At which biaxial strain in the (001) plane does the volume per atom of Pt3Sn (Cu3Au type) reach 16.203 Å³, to within 0.020 Å³? Calculations with PBEsol in the unnamed plane-wave code can answer that. Not every setting is open to calculation. Runs can be carried out at -1, 0, +1 and +2 % only.

The first run, at 0 %, gives 16.075 Å³. It is well established that stretching a crystal usually gives it more volume. Given that the current value is too low, +1 % is the natural next choice, and it yields 16.191 Å³. That meets the target within the tolerance, so no further runs are needed.